# On the strain along [100] under uniaxial stress at which BaSrIrO4 (I4mm) attains a set density

The search concerns BaSrIrO4 (I4mm): which strain along [100] under uniaxial stress gives a density of 7.68 g/cm³, within 0.01 g/cm³? It is carried out with MACE-MPA-0 in MACE. Runs can be performed at the following settings only: -4.5, -3, -1.5 and 0 %.

At -3 %, the first result is 7.64 g/cm³.

The value so far is too low. Since stretching a crystal usually lowers its density, -4.5 % was run next. It gave 7.68 g/cm³. The target is reached within the tolerance, and the search is stopped.